Here is the question. At which share of In replaced by Al does the Debye temperature of InAs (zinc blende) reach 266 K, within 6 K? We answer it with PBEsol calculations in GPAW. There are runs at 25, 50, 75 and 100 %. Those are the only settings we can use.

We start at 75 %. The result is 331 K. The value is above the target. We do not yet know the direction, so the next run is at 50 %. That gives 294 K.

A linear estimate from the last two points puts the target near 31 %. We run at 25 %, the closest available setting. That gives 265 K. This meets the target 266 K within the tolerance. No more runs are needed.

Every run described above is in the next table. The rows follow the order of the runs.

| share replaced (%) | elastic Debye temperature (K) |
|---|---|
| 75 | 331 |
| 50 | 294 |
| 25 | 265 |